## Searching crystals of space group P-42m for one with the wanted longitudinal speed of sound

I looked for one of 9 crystals of space group P-42m with a longitudinal speed of sound of 7.32 km/s within 0.10 km/s, calculating the candidates one by one with PET-OMat-S in UPET. The mean atomic mass of each candidate, which was already available, is shown in the table that follows.

| candidate | mean atomic mass (u) |
|---|---|
| SrLiAlIn2P4 | 53 |
| Si14SnC | 33 |
| ZnIn2S4 | 60 |
| Ga4SbAs2P | 73 |
| B4SbAs2P | 43 |
| Y2ScGaN4 | 44 |
| Al5In3Au4 | 106 |
| Al2GaInSb4 | 91 |
| Si14GeSn | 37 |

Earlier results for crystals of space group P-42m show that those with a higher mean atomic mass mostly have a lower longitudinal speed of sound, and I used that to guide the choice. For ZnIn2S4, the first candidate, the longitudinal speed of sound came out as 4.15 km/s. That is too low, so the next candidate had a lower mean atomic mass: Si14SnC, at 33 u. It gave 7.71 km/s. A linear estimate based on the last two runs points to a mean atomic mass of about 36 u, so I took Si14GeSn, whose mean atomic mass of 37 u is the nearest remaining. It gave 7.38 km/s. So this is the crystal in question, and the search ended after three runs.